The volume per atom of Ga2In2AsP3 (R3m) depends on the strain along [0001] under uniaxial stress, and LDA runs in SIESTA are used to find where it reaches 23.243 Å³, within 0.020 Å³. Runs are available only at the following settings: 0, +1, +2 and +3 %.

Starting at 0 %, the run returns 23.129 Å³. It is known that stretching a crystal usually gives it more volume. As the value so far is too low, +2 % is the appropriate next setting. It yields 23.385 Å³. A straight line through the last two runs reaches the target at about +0.9 %. The nearest available setting is +1 %, which gives 23.255 Å³. The target of 23.243 Å³ is met within the tolerance after three runs.